Find, with PBEsol in VASP, the biaxial strain in the (0001) plane that gives Ge3Sn (P3m1) a volume per atom of 25.99 Å³ within 0.05 Å³. The available settings are -0.8, 0, +0.8 and +1.6 %, and no others.

A first run at 0 % yields 25.63 Å³. The current value is too low. As stretching a crystal usually gives it more volume, +1.6 % is the setting to try next. It gives 26.31 Å³. The last two runs, joined by a straight line, point to about +0.85 %. At +0.8 %, the closest available, the result is 25.97 Å³. The result is close enough to 25.99 Å³, so the search is complete after three runs.